The target is a density of 1.560 g/cm³, within 0.300 g/cm³. The candidates are 11 crystals of two elements. They are calculated one after the other with PBE in VASP. The following table gives the mean atomic mass, known in advance, for all candidates:

| candidate | structure | mean atomic mass (u) |
|---|---|---|
| TlCl | CsCl type | 119.9 |
| Zr5N | F-43m | 78.4 |
| Si3Sn2 | P6_3/mmc | 64.3 |
| AlH7 | Fm-3m | 4.3 |
| Nb8N | P-62m | 84.1 |
| Ca3As | Cu3Au type | 48.8 |
| TaAs3 | Cu3Au type | 101.4 |
| CsMg3 | Cu3Au type | 51.5 |
| Al4Cl | Cmmm | 28.7 |
| Ti2W3 | P6_3/mmc | 129.5 |
| Ca2H3 | P6/mmm | 16.6 |

Earlier results for crystals of two elements show that a higher mean atomic mass mostly goes with a higher density. This guides the choice among these candidates.

For the first candidate, TlCl, the density is 6.727 g/cm³. Above target. We move to a lower mean atomic mass and calculate CsMg3, at 51.5 u. This gives 2.237 g/cm³. A straight line through the two latest results hits the target at a mean atomic mass of roughly 41.2 u. The best match left is Ca3As with 48.8 u. Its value is 2.827 g/cm³. Contrary to the rule of thumb, Ca3As moved the result away from the target. The mean atomic mass does not account for everything. More candidates follow. Since the result is too high, the next choice is Al4Cl, with a lower mean atomic mass of 28.7 u. The calculation gives 2.104 g/cm³. A linear estimate from the last two results points to a mean atomic mass of about 13.6 u. The closest candidate left is Ca2H3, with 16.6 u. Its result is 1.548 g/cm³. Its result meets the target of 1.560 g/cm³. This crystal is the answer.